The question for AlGa4In3P8 (Pm) is at which shear strain between [100] and [010] its band gap reaches 1.795 eV, within 0.010 eV. We are answering it with GLLB-SC calculations in GPAW. The crystal structures were relaxed beforehand with r2SCAN. Runs are only possible at 0, +2.25, +4.5 and +6.75 %.

The first run, at 0 %, gives 1.905 eV. A value that is too high from the very end of the range narrows things down to one side. Our next run therefore used +2.25 %, and it returned 1.866 eV. The linear estimate from the two most recent runs is about +6.3 %, so we went to the nearest available setting, +6.75 %. That gives 1.706 eV. Following a straight line through the last two runs, the target should be near +4.2 %. At +4.5 %, the nearest setting available, we get 1.792 eV. With that inside the tolerance, we can stop. The search used four runs altogether.